Below, the strain along [001] under uniaxial stress is varied for ScNbO4 (P2/c) until its transverse strain lies within 0.1 % of 0.6 %. The calculations were done in the unnamed plane-wave code with r2SCAN+SOC. Keep in mind that runs exist for -2, -1, +1 and +2 % only.

The search begins with a run at -1 %. The result is 0.3 %.

Given that the value is too low and that a crystal that is stretched in one direction usually shrinks across it, the appropriate next setting is -2 %. It yields 0.6 %. This is within the tolerance, so the search stops here.